We have 15 crystals that contain aluminium and want the one whose elastic constant C33 is 218.7 GPa, within 6.0 GPa. Each candidate gets its own LDA calculation in CP2K 2026.2, one after another. Earlier calculations provide the mean nearest-neighbour distance for all of the candidates, collected in this table:

| candidate | mean nearest-neighbour distance (Å) |
|---|---|
| Al3BP2N2 (P-4m2) | 1.939 |
| GaAlP2 (P3m1) | 2.343 |
| ScAlN2 (R-3m) | 2.092 |
| AlP (wurtzite) | 2.349 |
| Al2Ge2S5 (P-3m1) | 2.476 |
| Al2SbAs (P3m1) | 2.498 |
| AlIn2Bi3 (P3m1) | 2.792 |
| Al2SbAs (R3m) | 2.495 |
| AlInSbN (R3m) | 2.135 |
| AlInAs2 (P-4m2) | 2.491 |
| Al4AsP3 (P3m1) | 2.365 |
| Sc2AlN3 (I-4m2) | 1.993 |
| AlSbPN (R3m) | 2.116 |
| Al3BiSbAs (P3m1) | 2.558 |
| Al2AsP (P-4m2) | 2.381 |

So, going by earlier results for crystals that contain aluminium, a larger mean nearest-neighbour distance mostly means a lower elastic constant C33, and that is how the candidate is chosen.

First up is AlInSbN, which gives 150.4 GPa.

Since that is too low, Sc2AlN3, with a smaller mean nearest-neighbour distance of 1.993 Å, is next. Result: 216.3 GPa.

This is the one we wanted, and the search ends after two runs.